The aim here is to find the strain along [11-20] under uniaxial stress at which ZnS (P6_3mc) attains a transverse strain of -0.4 %, to within 0.1 %. The answer comes from calculations with SevenNet-l3i5, run in SevenNet 0.13.0. Within this study, a crystal can be computed at -3, -1.5, +1.5 and +3 % only.

A first calculation at +3 % yields -0.9 %. It is well established that a crystal that is stretched in one direction usually shrinks across it. As the current result was too low, the setting -1.5 % was the sensible next choice, and it returned 0.5 %.

Drawing a straight line through the last two points places the target near +1.4 %. The run is made at +1.5 %, the nearest possible setting, and returns -0.5 %. The search is complete after three runs: at +1.5 % the value is -0.5 %, within the tolerance.